## MoS2 (R3m): strain along [11-20] under uniaxial stress for a specified minimum direct gap

Task: find the strain along [11-20] under uniaxial stress at which the minimum direct gap of MoS2 (R3m) reaches 1.840 eV, within 0.009 eV. Calculations with r2SCAN in Quantum ESPRESSO 7.5 answer this. The calculations used structures previously relaxed with PBE+D3(BJ). The available settings are limited to 0, +1.2, +2.4 and +3.6 %. No other values can be run.

A first calculation at 0 % yields 1.907 eV. The first run already used a setting at the end of the range, and its value came out too high. That leaves only the settings on one side of it, so the next run uses +1.2 %. It gives 1.836 eV. The target is met within the tolerance, which ends the search.